Which of 8 crystals that contain niobium has a formation energy of -0.4733 eV/atom, within 0.1000 eV/atom? The formation energy is calculated with MACE-MPA-0 in MACE 0.3.16, one candidate at a time.

Earlier calculations already give the mean nearest-neighbour distance of every candidate. Listed below.

```
candidate,structure,mean nearest-neighbour distance (Å)
ZrNbC2,Pmmn,2.28
HfTiNbO6,Imm2,2.14
KYNb2O6,I-42m,2.15
TaNbSe8,P422,2.59
HfTa2NbN4,P-6m2,2.22
NbCo2,P6_3/mmc,2.51
NbCoAgRh,Pmmm,2.70
LaNbPb2S2O4,Pmm2,2.19
```

Guide for the search: among crystals that contain niobium, the mean nearest-neighbour distance and the formation energy have mostly risen together in earlier results, a larger mean nearest-neighbour distance going with a higher formation energy.

Run 1: NbCoAgRh, with a formation energy of 0.0331 eV/atom. The value is too high, so the next pick has a smaller mean nearest-neighbour distance. TaNbSe8, with 2.59 Å, gives -0.5326 eV/atom. Match found: this is the crystal that was looked for. Search closed.